This section looks at the lattice parameter c of Ga2BiAs (P-4m2). We look for the pressure where it equals 3.117 Å, within 0.002 Å. All runs use LDA in SIESTA. Only the following settings are possible for the runs: 0, 0.5, 1, 1.5 and 2 GPa.

The first result, at 0 GPa, is 3.145 Å. The value so far is too high. We know that pressure usually shortens the lattice parameters. So the next run used 0.5 GPa. It gave 3.136 Å. From the last two runs, a straight line puts the target near 1.56 GPa. We use 1.5 GPa, which is nearest. This gives 3.118 Å. The run at 1.5 GPa gives 3.118 Å. This meets the target of 3.117 Å. It took three runs in total.